**Which strain along [001] under uniaxial stress gives NiAg5Sn2 (Pmm2) the wanted mean nearest-neighbour distance**

Goal: a mean nearest-neighbour distance of 2.7501 Å for NiAg5Sn2 (Pmm2), within 0.0008 Å, by choice of strain along [001] under uniaxial stress. The runs are done with LDA in VASP. Only the settings 0, +0.8, +1.6 and +2.4 % are available for runs.

At 0 %, the first calculation yields 2.7672 Å.

The first result, taken at an end of the range, was too high. This leaves only one direction open. Running with +1.6 % gives 2.7555 Å.

A straight line through the last two points hits the target at about +2.34 %. At +2.4 %, the closest available, we obtain 2.7505 Å.

The deviation from the target of 2.7501 Å is within the tolerance, so no further runs are needed.